A search among crystals of space group Cmmm for a given band gap

Which of 12 crystals of space group Cmmm has a band gap of 2.16 eV, within 0.10 eV? The band gap is calculated with PBE in ABINIT, one candidate at a time. Structural relaxation preceded these calculations and was carried out with PBEsol.

The mean atomic mass of each candidate is already known and is listed below.

| candidate | mean atomic mass (u) |
|---|---|
| Si3SnO8 | 27.6 |
| Sc3AlN4 | 27.2 |
| TaPO4 | 46.0 |
| Sc3InN4 | 38.2 |
| Sc3GaN4 | 32.6 |
| TaNbAl6 | 54.5 |
| NbRuO4 | 43.0 |
| HfSnO4 | 60.2 |
| NbW3 | 161.1 |
| ZrSi3O8 | 25.3 |
| Si3CO8 | 18.7 |
| CaZnO2 | 34.4 |

As a guide, earlier data on crystals of space group Cmmm show that the band gap is mostly smaller for those whose mean atomic mass is higher.

1. For Sc3AlN4, the first candidate, the band gap comes out as 0.27 eV.
2. The value lies below the target, so Si3CO8, whose mean atomic mass is lower at 18.7 u, is calculated next. It gives 2.10 eV.

This matches the target within the tolerance, so this crystal is the one sought.